We want to find the biaxial strain in the (0001) plane at which the mean nearest-neighbour distance of Sc2GaN3 (P-3m1) comes to 2.192 Å, to within 0.001 Å, using PBE calculations in VASP 6.6.1. The calculations can be done at -2.25, -1.5, -0.75 and 0 % and at no other settings.

Our first calculation was done at 0 %. It gives 2.210 Å. Our current value was too high. Physics helps here: stretching a crystal usually moves its atoms apart. That fixes the side of the next setting, -0.75 %, and the run there gave 2.201 Å. Taking a straight line through the last two runs, we expect the target near -1.50 %. The run at -1.5 %, the nearest setting available, gives 2.192 Å. That meets the target of 2.192 Å within the tolerance, which ends the search after three runs.